## Which of the crystals that contain manganese meets the maximum instantaneous d-shell moment requirement

Out of 13 crystals that contain manganese, one with a maximum instantaneous d-shell moment of 2.719 μB is wanted, within 0.060 μB. The maximum instantaneous d-shell moment of each candidate is calculated separately, with PBEsol+DMFT in w2dynamics. Before these calculations, the structures were relaxed with PBEsol. DMFT describes the paramagnet at 600 K. Earlier calculations give the maximum lasting d-shell moment of each candidate, as listed below.

```
candidate      structure  max. lasting moment of a d shell (μB)
MnRu           CsCl type                                    3.0
MnIr              P4/mmm                                    1.8
Mn3Fe6SiGe2         Immm                                    2.8
TiMnF6               R-3                                    4.9
MnCo2Sn          Heusler                                    3.5
Mn3Fe3Ge2           Pmmn                                    2.5
Mn3Ge2Pb          P6/mmm                                    2.0
Mn4Co2SiSn         P-4m2                                    3.1
RbMnBi            P4/nmm                                    3.9
Ti2MnAl2FePt2      P-4m2                                    1.0
MnAl              P4/mmm                                    2.3
MnAu4               C2/m                                    3.9
Mn3Fe              Fm-3m                                    1.6
```

Since earlier results for crystals that contain manganese mostly pair a larger maximum lasting d-shell moment with a larger maximum instantaneous d-shell moment, the maximum lasting d-shell moment of each candidate serves as a guide to its maximum instantaneous d-shell moment.

1. First, TiMnF6 is calculated, giving 4.904 μB.
2. Since the value is too high, the next choice is MnIr, with a smaller maximum lasting d-shell moment of 1.8 μB. The result is 2.631 μB.
3. A linear estimate puts the target at a maximum lasting d-shell moment of about 1.9 μB. Of the remaining crystals, Mn3Ge2Pb comes closest with 2.0 μB, and its calculation gives 2.615 μB.
4. With Mn3Ge2Pb, the value moved away from the target despite the rule of thumb, so the maximum lasting d-shell moment is not the whole story. The search carries on from here. Since the value is too low, the next choice is MnAl, with a larger maximum lasting d-shell moment of 2.3 μB. The result is 2.753 μB.

That value is close enough to 2.719 μB, so this crystal is the one sought, found after four runs.